Screening sheets that contain bromine by their electron affinity

We have 12 sheets that contain bromine. We want one with an electron affinity of 5.445 eV, give or take 0.100 eV. Each candidate is calculated separately with r2SCAN in VASP 6.6.1. Here is a table of the mean nearest-neighbour distance for all candidates. The values come from earlier calculations.

<table>
<tr><th>candidate</th><th>mean nearest-neighbour distance (Å)</th></tr>
<tr><td>GeSnPBr</td><td>2.5775</td></tr>
<tr><td>CdGeBr6</td><td>2.5371</td></tr>
<tr><td>ZnCo3Br8</td><td>2.5919</td></tr>
<tr><td>TlBr</td><td>3.0830</td></tr>
<tr><td>NbIBrO</td><td>2.2965</td></tr>
<tr><td>InBr</td><td>2.9594</td></tr>
<tr><td>PbBrF</td><td>2.7490</td></tr>
<tr><td>MgGeBr6</td><td>2.5200</td></tr>
<tr><td>BiBr3</td><td>2.8839</td></tr>
<tr><td>ZrBr2</td><td>2.7627</td></tr>
<tr><td>GeBr2</td><td>2.8228</td></tr>
<tr><td>ZrPbBr6</td><td>2.6905</td></tr>
</table>

Here is a useful pattern from earlier results. Among sheets that contain bromine, the electron affinity is mostly smaller when the mean nearest-neighbour distance is larger. This guides the search.

First we calculate ZnCo3Br8. The result is 5.246 eV. The value lies below the target. The next candidate should have a smaller mean nearest-neighbour distance. CdGeBr6 has 2.5371 Å, and it gives 5.396 eV. That is a match. The crystal meets the target of 5.445 eV, and the search ends after two runs.